The question is which of 8 crystals of space group P31c has a volume per atom of 24.666 Å³, to within 0.500 Å³. We answer it with PET-MAD-S 1.6 calculations in UPET 0.3.1, one candidate at a time. The following table gives the mean atomic mass of each candidate, available before the search.

```
candidate  mean atomic mass (u)
Sn3N4                      58.9
Ge3Sb4                    100.7
Si3As4                     54.8
Si3N4                      20.0
Si3P4                      29.7
Ge3P4                      48.8
Ge3N4                      39.1
Ge3As4                     73.9
```

The choice follows a trend from earlier results for crystals of space group P31c: those with a higher mean atomic mass mostly show a larger volume per atom. For Si3N4, the first candidate, we obtain a volume per atom of 10.434 Å³. The value falls short of the target, and we choose Ge3As4, whose mean atomic mass is higher at 73.9 u. It gives 24.980 Å³. The result identifies this crystal as the one sought.